Aim: among 10 crystals that contain lead, find one with a refractive index of 2.600, within 0.010. Candidates are calculated one by one with PBEsol in VASP. Each candidate's band gap, taken from earlier calculations:

| candidate | structure | band gap (eV) |
|---|---|---|
| TiSnPb2O6 | Amm2 | 2.20 |
| TaAlPb2O6 | P4/mmm | 1.41 |
| WPbO4 | I4_1/a | 3.07 |
| ZrTiPb2O6 | Pmm2 | 2.26 |
| BaHf2PbO6 | Amm2 | 3.72 |
| PbCl2 | Pnma | 3.75 |
| ZrSnPb2O6 | Fm-3m | 2.49 |
| Sr3PbS4 | Pm-3m | 1.35 |
| Hf2SiPbO8 | I-4m2 | 2.10 |
| PbBr2 | Pnma | 3.05 |

Earlier results for crystals that contain lead show that a larger band gap mostly goes with a lower refractive index, which guides the choice.

The first candidate, ZrTiPb2O6, gives 2.557. To go up, the next choice is Hf2SiPbO8, whose band gap of 2.10 eV is smaller. It gives 2.213. The result for Hf2SiPbO8 moved away from the target, against the rule of thumb, so band gap is not all that counts. The search goes on. Since the result falls short of the target, the next candidate is chosen with a smaller band gap. This is Sr3PbS4, with a band gap of 1.35 eV, and its calculation yields 2.784. A straight line through the two latest results reaches the target at a band gap of about 1.59 eV. Next is TaAlPb2O6, the closest left at 1.41 eV, giving 2.595. This is the crystal that was wanted, and the search ends.